We have 11 films with (10-10) faces and want the one whose surface energy is 3.009 J/m², within 0.100 J/m². Each candidate gets its own PBE calculation in VASP, one after another.

Here is the mean nearest-neighbour distance for each candidate, taken from earlier calculations:

| candidate | crystal structure | film | mean nearest-neighbour distance (Å) |
|---|---|---|---|
| CoNi2Si6(10-10) | P-3m1 | 6.6 Å | 2.30 |
| CdPbSeS(10-10) | P6_3mc | 7.1 Å | 2.66 |
| AlCu(10-10) | R-3m | 4.8 Å | 2.49 |
| TiNb2CN2(10-10) | P-3m1 | 8.1 Å | 2.04 |
| Ti(10-10) | hcp | 5.1 Å | 2.74 |
| Mg5Au(10-10) | R32 | 4.6 Å | 2.80 |
| Co2Pd(10-10) | CdI2 type | 9.1 Å | 2.44 |
| Ti3CN2(10-10) | P-3m1 | 5.2 Å | 1.94 |
| NbReSi(10-10) | P-62m | 5.9 Å | 2.53 |
| Re2C(10-10) | P6_3/mmc | 5.0 Å | 2.05 |
| InSb(10-10) | wurtzite | 16.2 Å | 2.85 |

Earlier results for films with (10-10) faces show that a larger mean nearest-neighbour distance mostly goes with a lower surface energy, and we use that to pick the next candidate.

First up is TiNb2CN2(10-10), which gives 2.372 J/m².

The value is too low. The next choice is therefore Ti3CN2(10-10), which has a smaller mean nearest-neighbour distance of 1.94 Å, and its result is 2.963 J/m².

That settles it: this crystal is the one we were looking for.